The surface energy should be 0.191 J/m², within 0.030 J/m². Candidates: 10 films with (11-20) faces, calculated in turn with PBE in GPAW. From earlier calculations, the mean nearest-neighbour distance of each candidate is known:

```
candidate        crystal structure    film  mean nearest-neighbour distance (Å)
Al3SbAsP(11-20)               P3m1   6.2 Å                                2.452
MoB2(11-20)                   R-3m   7.5 Å                                1.899
LiAlS2(11-20)                  R3m   3.8 Å                                2.335
SrGe2(11-20)             CdI2 type  10.5 Å                                2.793
Ca2N(11-20)                   R-3m   7.2 Å                                2.242
Al2InP3(11-20)                P3m1   4.0 Å                                2.346
CsMgCl3(11-20)            P6_3/mmc  14.9 Å                                2.712
Cd3SeS2(11-20)                P3m1   4.3 Å                                2.498
MgPbSeS(11-20)                 R3m   6.1 Å                                2.587
GaAs(11-20)              NiAs type   7.5 Å                                2.657
```

For films with (11-20) faces, earlier results link mean nearest-neighbour distance and surface energy: where the mean nearest-neighbour distance is larger, the surface energy is mostly lower. This sets the order of the search.

Starting with MoB2(11-20): 3.041 J/m². The result is too high. Moving to a larger mean nearest-neighbour distance, CsMgCl3(11-20) at 2.712 Å gives 0.140 J/m². Drawing a straight line through the last two results gives about 2.698 Å for the mean nearest-neighbour distance. Of those left, GaAs(11-20) (2.657 Å) is nearest: 0.204 J/m². That is within the tolerance around the target of 0.191 J/m², so this crystal is the answer. The search took three runs.